Using PBEsol in GPAW, we calculated the work function for one candidate at a time in order to find which of 12 films that contain aluminium reaches 4.841 eV within 0.030 eV. The mean nearest-neighbour distance of each candidate, as obtained in earlier calculations, appears in the table below.

| candidate | crystal structure | film | mean nearest-neighbour distance (Å) |
|---|---|---|---|
| NbAl12(001) | Im-3 | 3.8 Å | 2.6966 |
| Al2Ru(001) | Fddd | 8.8 Å | 2.5587 |
| MgAlTlCu(001) | – | 7 Å, Tl at the surface | 2.6383 |
| TiAlCoCu(110) | P4mm | 4.0 Å | 2.4024 |
| Al3Cu2(0001) | – | 10 Å, Al at the surface | 2.4905 |
| AlCuAg(11-20) | P3m1 | 7.0 Å | 2.5292 |
| AlFe(110) | CsCl type | 8.0 Å | 2.4847 |
| AlGaIrRu(110) | P4mm | 6.3 Å | 2.5519 |
| ScAl2P3(11-20) | P-6m2 | 7.2 Å | 2.4202 |
| TiAl(110) | Pmmm | 4.7 Å | 2.6781 |
| ZnAl2(10-10) | CdI2 type | 14.5 Å | 2.7039 |
| Al2CoCu(110) | P4/mmm | 4.0 Å | 2.4726 |

Among films that contain aluminium, earlier results show that a larger mean nearest-neighbour distance generally goes with a smaller work function. This trend guided the choice of candidates. The initial candidate was AlFe(110), whose work function came out at 4.636 eV. To raise the value, a candidate with a smaller mean nearest-neighbour distance was selected. ScAl2P3(11-20), with 2.4202 Å, gave 4.851 eV. As the value lies within the tolerance, this is the crystal sought, found after two runs.